## A search over share of N replaced by C for the wanted lattice parameter c of InAlN2 (P3m1)

The goal is a lattice parameter c of 5.451 Å for InAlN2 (P3m1), within 0.009 Å. We look for the share of N replaced by C that gives it. The runs use r2SCAN in VASP. There are runs at 0, 5.56, 12.5 and 25 %. Those are the only settings we can use.

The first run is at 5.56 %. It gives 5.494 Å. That is too high. One run does not tell us which way to go, so we try 25 %. It gives 5.633 Å. That made things worse. So we try 0 % instead, going the other way. It gives 5.456 Å. That result falls inside the tolerance. The search ends here, with three runs in total.